Which of these 10 crystals that contain zinc has a Debye temperature of 179.25 K, within 9.00 K? We calculate the Debye temperature for one candidate at a time, using PBE in VASP 6.6.1.

The table below lists the mean nearest-neighbour distance for each candidate, taken from earlier calculations.

```
candidate   structure  mean nearest-neighbour distance (Å)
Zn2RhRu       Heusler                               2.6210
ZnSnO3            R32                               2.0557
Zn3SeS2          P3m1                               2.3751
Zn4HgTe5         Imm2                               2.6934
ZnCd2Te3           Cm                               2.7556
MgZn2HgSe4       Pmm2                               2.5340
Mg3ZnO4        P4/mmm                               2.1238
ZnPt           P4/mmm                               2.6949
CdZnS2          I-42d                               2.4152
Zn4CdTeS4         R3m                               2.4066
```

To choose well, we use what earlier results show for crystals that contain zinc, namely that a larger mean nearest-neighbour distance mostly comes with a lower Debye temperature.

We start with Mg3ZnO4. Its Debye temperature comes out as 752.88 K. Too high. So we look for a larger mean nearest-neighbour distance and choose ZnCd2Te3, at 2.7556 Å. Its result is 173.03 K. This crystal matches the target of 179.25 K, so we are done after two runs.